Target: a film height of 4.114 Å for MoTeSe (single layer), with a tolerance of 0.008 Å. The setting to vary is the biaxial strain in its plane, and the calculations use PBEsol in Quantum ESPRESSO. We can only run the calculations at 0, +1.5, +3 and +4.5 %.

First setting: +3 %. Result: 4.098 Å. That is too low. One run does not show which way to go, so a second run follows at +1.5 %. It gives 4.138 Å. The search stops here. The results for +1.5 % and +3 %, adjacent settings, enclose the target of 4.114 Å, but neither is close enough. We record +3 %, with 4.098 Å, as the closest, and estimate by linear interpolation that the target would be reached at about +2.4 %.